For Al2SbP (R3m), the biaxial strain in the (0001) plane is sought at which the minimum direct gap equals 1.125 eV to within 0.010 eV. The runs use HSE06@PBE in GPAW 26.7.0. All structures used here had first been relaxed with PBEsol. Calculations can be done at -2, -1, 0, +1 and +2 % and at no other setting.

Starting at -1 %, the result is 1.090 eV. Too low as it stands, the result leaves the direction open, so a second run is made at -2 %, giving 1.126 eV.

This is within the tolerance, and the search ends. Between the runs, an interpolation gives about -1.97 % as the setting for exactly 1.125 eV.